The search looks among 12 crystals of space group Pmn2_1 for one with a formation energy of -0.424 eV/atom, within 0.080 eV/atom. Candidates are calculated one by one with PBEsol in Quantum ESPRESSO 7.5.

The mean atomic mass is already known for each candidate:

| candidate | mean atomic mass (u) |
|---|---|
| GaInTe2 | 109.9 |
| VSO | 33.0 |
| InPd2Sb | 112.4 |
| WSnO5 | 54.6 |
| TaSO | 76.3 |
| Ti2NiPtSi2 | 67.6 |
| ZrNiSi2 | 51.5 |
| NbSO | 47.0 |
| V2CoRuGe2 | 67.9 |
| KLaC2O6 | 29.8 |
| NbMoO4 | 42.1 |
| Fe3CoB4 | 33.7 |

For crystals of space group Pmn2_1, earlier results link the mean atomic mass to the formation energy: where the mean atomic mass is higher, the formation energy is mostly higher. The choice of candidates follows this. A first calculation for Ti2NiPtSi2 yields -0.987 eV/atom. This is too low, so a crystal with a higher mean atomic mass is next: TaSO, at 76.3 u. It gives -1.680 eV/atom. With TaSO, the result moves the wrong way despite the rule of thumb, so the mean atomic mass does not explain everything. The search proceeds. Since the value is below the target, InPd2Sb is chosen for its higher mean atomic mass of 112.4 u. Its result is -0.492 eV/atom. This crystal satisfies the target, and no further candidates are needed.